Hf (hcp): control of the c-axis Drude plasma energy by variation of the pressure

For Hf (hcp), the pressure is sought at which a c-axis Drude plasma energy of 4.44 eV is obtained, with a tolerance of 0.01 eV. All runs were carried out with PBEsol in GPAW. The settings accessible to the calculations are restricted to 0, 1.5, 3 and 4.5 GPa.

The first calculation, at 3 GPa, gives 4.48 eV.

A second run is required because the first value lies above the target and a single point does not indicate the direction. At 0 GPa, 4.41 eV is obtained.

The straight line through the two latest values crosses the target at roughly 1.3 GPa. Accordingly, 1.5 GPa is chosen as the nearest available setting, and 4.44 eV is obtained.

The result therefore agrees with the target of 4.44 eV within the tolerance, so no further runs were made. In total, three runs were required.

The runs are summarized below in chronological order.

```
pressure (GPa)  c-axis Drude plasma energy (eV)
3                                          4.48
0                                          4.41
1.5                                        4.44
```